The question here is which of 12 crystals of the CsCl type has a Debye temperature of 291.5 K, within 9.0 K. The Debye temperature is calculated with MACE-MPA-0 in MACE, one candidate at a time. We already have the volume per atom of every candidate from earlier calculations. These values are:

\begin{tabular}{lr}
\hline
candidate & volume per atom (Å³) \\
\hline
YCu & 21.345 \\
ZrRu & 17.603 \\
WMo & 15.840 \\
TiRu & 14.564 \\
HfRu & 17.071 \\
LaHg & 30.125 \\
HfCu & 16.862 \\
YRh & 20.349 \\
CaHg & 27.511 \\
NbMo & 16.902 \\
FeRh & 13.723 \\
MnRh & 14.152 \\
\hline
\end{tabular}

Among crystals of the CsCl type, a larger volume per atom has mostly gone with a lower Debye temperature in earlier results. We use this to pick the next candidate. For the first candidate, WMo, the Debye temperature comes out as 408.5 K. Since the result exceeds the target, the next choice is YCu, whose volume per atom of 21.345 Å³ is larger. It yields 288.9 K. So this is the crystal that was looked for, and no further candidates need to be checked.